# A search through crystals that contain magnesium for a given formation energy

Among 11 crystals that contain magnesium, the search looks for one whose formation energy comes to −1.8236 eV/atom, give or take 0.0600 eV/atom, calculating candidates one by one with PBEsol in VASP. Earlier calculations already provide the volume per atom of each candidate, listed in the table below.

| candidate | volume per atom (Å³) |
|---|---|
| MgCd3S4 (Pm) | 24.22 |
| MgZn4CdO6 (Cm) | 12.50 |
| MgVSbO6 (Cm) | 11.67 |
| MgCd2HgS4 (Cm) | 24.37 |
| MgIn2GeN4 (I-4) | 13.50 |
| MgHg2Te2Se (Imm2) | 31.91 |
| MgGeAsN (P3m1) | 17.89 |
| MgCdSn2O6 (Pmn2_1) | 11.62 |
| LiMgAuSn (F-43m) | 17.96 |
| MgZn4Cd3O8 (Pm) | 13.39 |
| Mg3Si2GeSb6 (P31m) | 30.82 |

Earlier results for crystals that contain magnesium offer a useful guide: among them, a larger volume per atom mostly goes with a higher formation energy. That pattern shapes the choice of which candidate to try.

To start with, MgZn4Cd3O8 is calculated and gives −1.4323 eV/atom.

Since the value is above the target, the search moves to a crystal with a smaller volume per atom, namely MgCdSn2O6 (11.62 Å³), which gives −1.8142 eV/atom.

With that, the target of −1.8236 eV/atom is met within the tolerance, and the search has found its crystal after two runs.